We search 11 crystals that contain calcium for a minimum direct gap of 2.076 eV, within 0.200 eV, calculating one candidate at a time with G0W0@PBE in VASP. The structures come from an earlier relaxation with PBEsol. We already know the mean atomic mass of every candidate, as the table shows.

| candidate | mean atomic mass (u) |
|---|---|
| CaLi2GeO4 (I-42m) | 23.82 |
| CaTiO3 (P4mm) | 27.19 |
| CaTi2PbO6 (P4/mmm) | 43.90 |
| CaBrF (P4/nmm) | 46.33 |
| CaBe2As2 (P-3m1) | 41.59 |
| CaC2 (I4/mmm) | 21.37 |
| CaZr2SnO6 (P4/mmm) | 43.72 |
| SrCaPI (Pmm2) | 71.39 |
| KCaF3 (cubic perovskite) | 27.23 |
| CaMgGe (half-Heusler) | 45.67 |
| CaZrAl2O6 (P4/mmm) | 28.13 |

For crystals that contain calcium, earlier results link a higher mean atomic mass to a smaller minimum direct gap in most cases. We let this steer the search.

For KCaF3, our first candidate, the minimum direct gap is 10.071 eV. That is too high, so we turn to a crystal with a higher mean atomic mass: CaBrF, with 46.33 u. It gives 7.678 eV. Since the value lies above the target, we move to a higher mean atomic mass and take SrCaPI, at 71.39 u. It yields 2.133 eV. The result lies within the tolerance of the target, which makes this the crystal we seek.